Search for the pressure that gives SnPb (I-4m2) a target density

The question is at which pressure the density of SnPb (I-4m2) reaches 9.39 g/cm³, within 0.04 g/cm³. Calculations with PBE in SIESTA answer it. Calculations can be performed at 0, 1, 2 and 4 GPa and at no other setting.

The search starts at 0 GPa. The result is 8.64 g/cm³. The current value is too low. It is known that pressure raises the density. The next setting is chosen on that basis. The run uses 1 GPa. It gives 8.83 g/cm³.

The last two results define a straight line. It meets the target near 3.9 GPa. The next run is at 4 GPa, the nearest available setting, and gives 9.36 g/cm³. The tolerance is met. The search concludes with three runs in total.